I want to find, among 12 crystals of two elements, one with a band gap of 6.4 eV, within 0.3 eV. I compute the candidates one after another with r2SCAN0 in VASP. Earlier calculations give the following volume per atom for the candidates.

| candidate | structure | volume per atom (Å³) |
|---|---|---|
| Mg2Si | antifluorite | 20.942 |
| GaSb | zinc blende | 28.242 |
| HgS | zinc blende | 25.548 |
| BeO | zinc blende | 6.741 |
| ScN | zinc blende | 14.449 |
| MgO | rock salt | 9.069 |
| AlN | zinc blende | 10.254 |
| CdSe | wurtzite | 28.500 |
| GaAs | wurtzite | 22.330 |
| La2O3 | P-3m1 | 16.231 |
| BeO | rock salt | 5.836 |
| Mg2Ge | antifluorite | 21.240 |

In earlier results for crystals of two elements, the ones with a larger volume per atom have mostly shown a smaller band gap. This guides which candidate I try next.

I start with BeO (rock salt). Its band gap comes out as 11.9 eV. Since the result exceeds the target, I choose La2O3, with a larger volume per atom of 16.231 Å³. It yields 6.4 eV. That matches the target of 6.4 eV within the tolerance, and I stop after two runs.